You want to know what strain along [001] under uniaxial stress brings the mean nearest-neighbour distance of Rb2Te (antifluorite) to 3.717 Å, give or take 0.001 Å. I find out with PBE in SIESTA. I can run the calculations at -3, -2, -1 and 0 % and at no other settings.

Starting at 0 %, I get a value of 3.723 Å. So far the value comes out too high. I choose -1 % next because stretching a crystal usually moves its atoms apart, and it gives 3.716 Å. That result is close enough to 3.717 Å, and the search ends after two runs.